At which share of Se replaced by Te does the Poisson's ratio of PbSe (rock salt) reach 0.2484, within 0.0010? We answered this with calculations using PBEsol in Quantum ESPRESSO 7.5. Calculations are available only at 0, 25, 50, 75 and 100 %, so the answer is limited to these settings.

The search began at 50 %, where the value is 0.2621. Since the value is too high and one run cannot tell which way to go, we checked 100 % as well and found 0.2487. With this the target of 0.2484 is met within the tolerance, and the search is complete.